Target: an elastic constant C12 of 31 GPa, within 3 GPa, among 16 crystals of space group R3m that contain phosphorus. Each candidate is calculated in turn with SevenNet-0 in SevenNet 0.13.0.

Earlier calculations give the following values of volume per atom for the candidates.

| candidate | volume per atom (Å³) |
|---|---|
| GaBP2 | 15.630 |
| B2PN | 8.737 |
| Ga2AsP | 22.193 |
| InB3Sb2P2 | 18.151 |
| Ga6BiPO14 | 12.105 |
| Ga5SbAs2P2 | 23.533 |
| In2AsP | 27.901 |
| LaLuPCl | 24.277 |
| Al2Ga5As6P | 23.243 |
| In4Sb2AsP | 32.205 |
| Al3InSb2P2 | 26.836 |
| ZnGeAsP | 22.056 |
| Ga2In5As6P | 27.440 |
| Al5SbP2N2 | 17.369 |
| Al4SbAs2P | 24.200 |
| GaIn3Sb2P2 | 29.616 |

The choice was guided by earlier results for crystals of space group R3m that contain phosphorus: where the volume per atom is larger, the elastic constant C12 is mostly lower.

For GaBP2, taken first, the elastic constant C12 is 73 GPa.

Above target, so the next candidate has a larger volume per atom: InB3Sb2P2 at 18.151 Å³, giving 58 GPa.

Linear estimate: a volume per atom of about 22.689 Å³. Nearest remaining candidate: Ga2AsP, at 22.193 Å³. Result: 47 GPa.

From a straight line through the two latest results, a volume per atom of about 28.072 Å³ is expected to meet the target. In2AsP, with 27.901 Å³, is nearest among the remaining ones. Result: 36 GPa.

A straight line through the last two points meets the target at a volume per atom of about 30.496 Å³. GaIn3Sb2P2 is taken as nearest, at 29.616 Å³, and gives 31 GPa.

This crystal matches the target, so the search is stopped. Total: five runs.